### Progress on finding the share of Na replaced by Li that gives NaCl (rock salt) the wanted lattice parameter a

The question for this part of the work was at what share of Na replaced by Li the lattice parameter a of NaCl (rock salt) comes to 5.38 Å, within 0.02 Å. We answered it with optB88-vdW calculations in VASP. Only the settings 0, 25, 50, 75 and 100 % were available for runs, and no values between them have been computed.

The search opened with a run at 0 %, which gave 5.59 Å.

After the first run, made at an extreme of the range, came out too high, the direction of the search was fixed, and the following run at 25 % produced 5.50 Å.

Drawing a straight line through the two most recent results puts the target near 58 %. We therefore chose 50 %, which is as close as the settings allow, and found 5.39 Å.

Since this is within the tolerance, the search was complete.